# Finding the strain along [11-20] under uniaxial stress that gives Ga2In3P5 (R3m) the uniaxial stress we want

We run UPET 0.3.1 with PET-OMat-S on Ga2In3P5 (R3m) and change the strain along [11-20] under uniaxial stress until the uniaxial stress lands on -0.8 GPa, within 0.1 GPa. The runs are limited to -1.5, -0.75, +0.75 and +1.5 %, and nothing in between.

The first run, at -1.5 %, gives -1.5 GPa.
Right now we are too low. Here the physics helps: more stretching needs more tensile stress. That points us to -0.75 %, which gives -0.7 GPa.
That falls inside the tolerance around the target, and we are done after two runs.